The electronic permittivity of Ca3N2 (R-3c) as a function of share of Ca replaced by Mg

My aim in this section is to find the share of Ca replaced by Mg at which Ca3N2 (R-3c) attains an electronic permittivity of 5.679, to within 0.030. The calculations were done with r2SCAN, using the unnamed plane-wave code. The available data are limited to the settings 0, 33.3, 83.3 and 100 %.

At 0 %, the starting point, the result is 6.006.

I began at one end of the range of settings, and the result there was too high. All remaining candidates lie on the opposite side, so the second run uses 83.3 %. It gives 5.669. With this result inside the tolerance, no further runs are needed. The search took two runs.